At which biaxial strain in its plane does the mean nearest-neighbour distance of MnBr2 (single layer) reach 2.7239 Å, within 0.0008 Å? We answer this with calculations using MACE-MPA-0 in MACE. Runs are available at 0, +0.5, +1 and +1.5 % and at no other settings.

We start at 0 % and get 2.7194 Å. Our current value is too low. Because stretching a crystal usually moves its atoms apart, the next run uses +1 %, and the result is 2.7296 Å.

The straight line through our last two points crosses the target near +0.44 %. Running at +0.5 %, the closest setting, gives 2.7244 Å. We are now close enough to the target of 2.7239 Å, and the search is complete after three runs.